### MgSiO3 (C2/c): biaxial strain in the (001) plane required for a target in-plane stress

We seek the biaxial strain in the (001) plane at which the in-plane stress of MgSiO3 (C2/c) reaches −5.394 GPa within 0.400 GPa, using calculations with rigid-ion Morse in LAMMPS 22 Jul 2025. Calculations are available only at -3, -1.5, +1.5 and +3 %.

Starting at +1.5 %, the result is 1.957 GPa.

The value so far is too high. Since more stretching needs more tensile stress, the next setting is −3 %, which gives −5.564 GPa.

The target of −5.394 GPa is thus met within tolerance, after two runs.

By interpolation, the value would be exactly −5.394 GPa at about −2.90 %.